# Matching a required minimum optical phonon frequency within crystals of space group R3m

The search covers 10 crystals of space group R3m. Target: a minimum optical phonon frequency of 32.7 cm⁻¹, tolerance 2.0 cm⁻¹. Each candidate is calculated separately with MACE-MPA-0 in MACE. Candidate bulk moduli from earlier calculations are tabulated below.

| candidate | bulk modulus (GPa) |
|---|---|
| AlIn4As3P2 | 63 |
| GeSb7 | 35 |
| AlGaIn2Sb4 | 44 |
| In2SbP | 48 |
| Ti2NiPtSn2 | 130 |
| HfWSnC | 152 |
| CoNi3Pd4 | 176 |
| Mg4CdTe5 | 34 |
| Mn3GaFe3Si | 163 |
| ZnGaIn3CdO8 | 132 |

The choice of candidate follows a trend seen in earlier results for crystals of space group R3m. There, a higher bulk modulus mostly comes with a higher minimum optical phonon frequency. ZnGaIn3CdO8 is calculated first. Its minimum optical phonon frequency is 78.8 cm⁻¹. The result is above the target, so the next candidate has a lower bulk modulus: In2SbP, at 48 GPa. It gives 43.0 cm⁻¹. Since the value exceeds the target, Mg4CdTe5 is chosen next for its lower bulk modulus of 34 GPa. Result: 22.0 cm⁻¹. A straight line through the last two results places the target at a bulk modulus of about 41 GPa. Of the remaining candidates, AlGaIn2Sb4 is nearest, at 44 GPa, and gives 30.8 cm⁻¹. This crystal is the one sought. The search is complete.